# Crystals that contain boron: selection by formation energy

Among 14 crystals that contain boron, a crystal with a formation energy of -0.38 eV/atom, to within 0.09 eV/atom, was sought. Candidates were calculated one after another with PBEsol, using ABINIT.

For all candidates, the mean atomic mass was available beforehand. The values are listed below.

```json
[
  {"candidate": "Al2BP3", "structure": "P3m1", "mean atomic mass (u)": 26.3},
  {"candidate": "NaLiB2O4", "structure": "Pc", "mean atomic mass (u)": 14.4},
  {"candidate": "Al3B2P5", "structure": "R3m", "mean atomic mass (u)": 25.7},
  {"candidate": "AlB3As2P2", "structure": "R3m", "mean atomic mass (u)": 33.9},
  {"candidate": "AlB4N5", "structure": "R3m", "mean atomic mass (u)": 14.0},
  {"candidate": "Al2B2P3N", "structure": "Pm", "mean atomic mass (u)": 22.8},
  {"candidate": "ZrB12", "structure": "Fm-3m", "mean atomic mass (u)": 17.0},
  {"candidate": "B3SbO6", "structure": "C2", "mean atomic mass (u)": 25.0},
  {"candidate": "AlBP2", "structure": "P3m1", "mean atomic mass (u)": 24.9},
  {"candidate": "GaInB2N4", "structure": "Pm", "mean atomic mass (u)": 32.8},
  {"candidate": "Al3InB2P6", "structure": "Cm", "mean atomic mass (u)": 33.6},
  {"candidate": "AlBSb2", "structure": "R3m", "mean atomic mass (u)": 70.3},
  {"candidate": "AlBSbAs", "structure": "R3m", "mean atomic mass (u)": 58.6},
  {"candidate": "HfB12", "structure": "Fm-3m", "mean atomic mass (u)": 23.7}
]
```

In earlier results for crystals that contain boron, crystals whose mean atomic mass was higher mostly also had a higher formation energy. Candidates were chosen with this in mind.

HfB12 was calculated first, and its formation energy was found to be -0.20 eV/atom. The value lay above the target, so the search moved to a lower mean atomic mass. For Al2B2P3N, with 22.8 u, the calculation gave -0.39 eV/atom. This crystal matched the target of -0.38 eV/atom, and the search ended after two runs.